Which pressure yields the wanted change in volume per atom in KNaO (half-Heusler)

The goal is the pressure at which KNaO (half-Heusler) has a change in volume per atom of -9.8 %, to within 0.8 %. Each run uses PET-OMAD-S in UPET 0.3.1. Only 5, 10, 15 and 20 GPa are open to calculation.

We start at 10 GPa and get -16.5 %. The value is too low. One run cannot tell the direction. We try 20 GPa next and get -24.9 %. A linear estimate from the last two points gives about 2.0 GPa. We run the closest available setting, 5 GPa, and get -9.9 %. That is within the tolerance, so no further run is needed. Total: three runs.